ZnCd3S4 (P-43m): minimum direct gap as a function of pressure

A search was made for the pressure that brought the minimum direct gap of ZnCd3S4 (P-43m) to 1.177 eV, within 0.009 eV, using calculations with LDA in Quantum ESPRESSO. Runs were possible only at the following settings: 0, 1.5, 3, 4.5 and 6 GPa.

At 4.5 GPa, the initial calculation yielded 1.268 eV.

This was higher than the target. A single result did not show in which direction to move, so the calculation was repeated at 1.5 GPa, which gave 1.180 eV.

This met the target of 1.177 eV within the tolerance, and no further runs were made.